The aim is to find the biaxial strain in the (100) plane at which the density of Na2MnNiO4 (I-4m2) equals 4.845 g/cm³ to within 0.008 g/cm³. Calculations were performed with PBEsol in VASP 6.6.1. The computed settings are restricted to -2.4, -1.6, -0.8 and 0 %.

The search starts at 0 %, with a result of 4.742 g/cm³. Because stretching a crystal usually lowers its density and the present value is too low, setting −1.6 % was taken next. It gave 4.847 g/cm³. With this result inside the tolerance, the search is complete. It required two runs.